The question considered here is which biaxial strain in the (001) plane gives AlGa4Sb2As3 (Cm) a density of 4.829 g/cm³, to within 0.010 g/cm³. It is answered with PBE calculations carried out in VASP 6.6.1. The set of settings at which calculations were possible is limited to -1.6, -0.8, 0, +0.8 and +1.6 %.

The first calculation, at 0 %, gives 4.927 g/cm³.

At this stage the result is too high. It is known that stretching a crystal usually lowers its density, and the search therefore moves to +0.8 %. This setting gives 4.875 g/cm³.

A straight line through the preceding two runs meets the target at approximately +1.51 %. Since +1.6 % is the nearest setting available, the calculation is made there, giving 4.825 g/cm³.

The result is therefore within the tolerance, and the search concludes.

A summary of all runs, in the sequence in which they were made, is provided below.

```
strain (%)	density (g/cm³)
0	4.927
0.8	4.875
1.6	4.825
```